In this exercise I search 10 crystals that contain zirconium for a formation energy of −3.110 eV/atom, within 0.100 eV/atom, calculating one candidate at a time with SevenNet-l3i5 in SevenNet. For each candidate, the mean nearest-neighbour distance is known from earlier work, and I collect the values in the following table.

| candidate | structure | mean nearest-neighbour distance (Å) |
|---|---|---|
| ZrHf3Si8 | Amm2 | 2.573 |
| ZrSiO4 | I4_1/amd | 1.728 |
| ZrCrAgSe4 | P2/m | 2.645 |
| Sr3Zr2Nb2O12 | R-3m | 2.167 |
| ZrHfGe2O8 | I-4 | 1.853 |
| Ba4ZrHf3O12 | Im-3m | 2.276 |
| ZrMoN2 | R-3m | 2.247 |
| ZrGa3 | I4/mmm | 2.765 |
| CaZr2PbO6 | P4/mmm | 2.256 |
| ZrHf2NbO8 | Amm2 | 2.059 |

In earlier results for crystals that contain zirconium, the mean nearest-neighbour distance and the formation energy mostly rise together: a larger mean nearest-neighbour distance usually means a higher formation energy. I let this guide the search. Starting with ZrHfGe2O8, I find −2.547 eV/atom. Too high. The next candidate should have a smaller mean nearest-neighbour distance, so I pick ZrSiO4 (1.728 Å), which gives −3.091 eV/atom. This is the crystal I was looking for, so the search ends after two runs.